# Tuning the maximum zone-centre phonon frequency without LO shift of Ti4CN3 (Pm-3m) by pressure

Question: at which pressure does the maximum zone-centre phonon frequency without LO shift of Ti4CN3 (Pm-3m) reach 576.10 cm⁻¹, within 2.00 cm⁻¹? Calculations with GFN1-xTB in tblite are used to answer it. Runs are available only at 0, 2.5, 5, 7.5 and 10 GPa.

At 0 GPa, the starting point, the result is 530.96 cm⁻¹. The first run used the setting at one end of the range, and its value came out too low. Only settings on one side remain, so 5 GPa is next. It gives 554.54 cm⁻¹.

The next setting comes from a straight line through the last two runs, which hits the target at roughly 9.6 GPa. Nearest available is 10 GPa, with 577.14 cm⁻¹. Since this is within tolerance, the search ends after three runs.